## Finding a target volume per atom among crystals of space group Pnnm

Calculations with PBE in GPAW 26.7.0 are used to identify which of 12 crystals of space group Pnnm has a volume per atom of 13.6 Å³, to within 0.5 Å³. They are done one candidate at a time. The table below lists the candidates together with their mean atomic mass, which is already known.

| candidate | mean atomic mass (u) |
|---|---|
| KNa2AuO2 | 52 |
| OsAs2 | 113 |
| AgAs2 | 86 |
| InTe | 121 |
| RuB4 | 29 |
| CoSe2 | 72 |
| FeS2 | 40 |
| CrGeTe2 | 95 |
| InS | 73 |
| CuS2 | 43 |
| RuTe2 | 119 |
| NiAs2 | 70 |

The choice is guided by earlier results for crystals of space group Pnnm, which show that those with a higher mean atomic mass mostly have a larger volume per atom.

For CuS2, taken first, the result is 16.8 Å³.

The value is above the target, which points to a lower mean atomic mass. Accordingly, RuB4 (mean atomic mass 29 u) is calculated and gives 8.2 Å³.

A straight line through the last two results puts the target at a mean atomic mass of about 38 u. Of the remaining candidates, FeS2 comes nearest (40 u), and it gives 13.7 Å³.

Since this is within the tolerance, this crystal is the one that was looked for.